The aim here is to find at which thickness of a film with (110) faces the electron affinity of CaO (rock salt) comes to 1.47 eV, within 0.01 eV. I answer this with PBE+D3(BJ) calculations in VASP 6.6.1. For the geometries, I used structures relaxed beforehand with a different method, PBE. Calculations can be carried out only at the following settings: 3.4, 6.8, 10.2 and 13.7 Å.

The first run, at 3.4 Å, gave 1.51 eV. Starting from an extreme setting gave a value that was too high. With every remaining setting on one side, 6.8 Å was tried next, and the result was 1.47 eV. This lies within the tolerance around the target of 1.47 eV, so I ended the search after two runs.